Search of films with (11-20) faces for a wanted surface energy

It was to be found which of 10 films with (11-20) faces reaches a surface energy of 1.035 J/m², within 0.070 J/m². For this, the candidates were calculated one at a time with MACE-MPA-0, using MACE.

The mean nearest-neighbour distance of each candidate is known from earlier calculations and is listed below.

\begin{tabular}{lrrr}
\hline
candidate & crystal structure & film & mean nearest-neighbour distance (Å) \\
\hline
SrTiNi2Sb2(11-20) & R3m & 8.6 Å & 2.521 \\
ZrHfN2(11-20) & P-6m2 & 7.9 Å & 2.181 \\
HfTiC2(11-20) & R-3m & 8.0 Å & 2.127 \\
CdSnP2(11-20) & R3m & 6.3 Å & 2.540 \\
AlGa2N3(11-20) & P3m1 & 7.9 Å & 1.883 \\
Si9Pb(11-20) & R3m & 5.9 Å & 2.371 \\
VMoN2(11-20) & P6\_3/mmc & 6.9 Å & 2.015 \\
Ag(11-20) & R-3m & 7.2 Å & 2.857 \\
MnZn4Se5(11-20) & R3m & 8.2 Å & 2.442 \\
Na3BrCl2(11-20) & P-6m2 & 4.0 Å & 2.660 \\
\hline
\end{tabular}

The candidates were chosen with the help of earlier results for films with (11-20) faces, in which a larger mean nearest-neighbour distance mostly goes together with a lower surface energy.

The first candidate taken was VMoN2(11-20), and its surface energy came out as 1.896 J/m². To bring the result down, Si9Pb(11-20) was taken next, as its mean nearest-neighbour distance of 2.371 Å is larger. It gave 1.003 J/m². The target of 1.035 J/m² is met within the tolerance, so this crystal is the one that was sought.